### Dependence of the lattice parameter c of TiWN2 (R-3m) on pressure

Target: a lattice parameter c of 15.2775 Å for TiWN2 (R-3m), to within 0.0040 Å. Variable: pressure. Calculations: MACE-MPA-0, MACE. Calculations are available only at 0, 1.5, 3 and 6 GPa.

An initial calculation at 1.5 GPa gives 15.3181 Å. The result is too high. The next setting, 6 GPa, was taken on the side indicated by the fact that pressure usually shortens the lattice parameters. It gave 15.2749 Å.

This satisfies the tolerance for the target value 15.2775 Å, and the search ends after two runs. The setting for exactly 15.2775 Å, interpolated from the runs, is about 5.73 GPa.